Goal: a band gap of 0.79 eV for NaO (P-62m), within 0.05 eV, by choosing the share of O replaced by S. Method: PBEsol, run in VASP. Runs are available only at 0, 16.7, 66.7, 83.3 and 100 %.

First run: at 0 %, the result is 1.82 eV. The first run used an extreme setting. Its value is too high. Only settings on one side remain. The next run uses 16.7 %. It gives 1.36 eV. The last step went the right way but not far enough. So the next run is at 83.3 %, further on. It gives 0.91 eV.

The last step helped but fell short. Going on to 100 % gives 0.78 eV. The result is close enough to 0.79 eV. The search is complete after four runs. Interpolation gives about 98.7 % as the setting for exactly 0.79 eV.